Strain along [0001] under uniaxial stress as a means of setting the volume per atom of CoIr2Ru3 (P-3m1)

At which strain along [0001] under uniaxial stress does the volume per atom of CoIr2Ru3 (P-3m1) reach 13.05 Å³, within 0.01 Å³? This was determined by PBEsol calculations in GPAW. Results can be obtained at -1.5, -0.75, 0, +0.75 and +1.5 %, but not at intermediate or further settings.

A first calculation at 0 % gives a value of 13.18 Å³. The result up to this point is too high. Given that stretching a crystal usually gives it more volume, the setting −1.5 % is taken next, and it gives 13.05 Å³. As this lies within the tolerance around the target value, 13.05 Å³, the search stops here after two runs.